**Which share of Sn replaced by In gives Ag7Au2Sn3 (Amm2) the lattice parameter b we want**

At what share of Sn replaced by In does Ag7Au2Sn3 (Amm2) reach a lattice parameter b of 3.112 Å, to within 0.002 Å? I run PET-MAD-S 1.6 calculations in UPET 0.3.1 to answer that. The available runs cover 0, 33.3, 66.7 and 100 %, with nothing in between.

My first run is at 33.3 %. It gives 3.091 Å. The value lies below the target. To find the direction, I add a run at 66.7 %, which gives 3.087 Å.

The value gets worse, so the direction is wrong. At 0 %, on the other side, I get 3.111 Å. It falls within the tolerance, which ends the search after three runs.